## Adjusting the strain along [1-100] under uniaxial stress to set the volume per atom of Al3Cu2 (P-3m1)

The task here is to find the strain along [1-100] under uniaxial stress at which the volume per atom of Al3Cu2 (P-3m1) comes to 14.653 Å³, within 0.006 Å³. We answer it by calculation with PBEsol in VASP. Calculations are available only at the following settings: 0, +0.8, +1.6 and +2.4 %.

At 0 %, the starting point, the result is 14.520 Å³.

It helps here to recall that stretching a crystal usually gives it more volume. The value obtained so far is too low, so the next run uses +1.6 %, on the side this indicates, and yields 14.607 Å³.

The last two runs, joined by a straight line, point to roughly +2.45 %. At +2.4 %, the nearest available setting, the result is 14.649 Å³.

The target of 14.653 Å³ is thus met within the tolerance, and the search ends.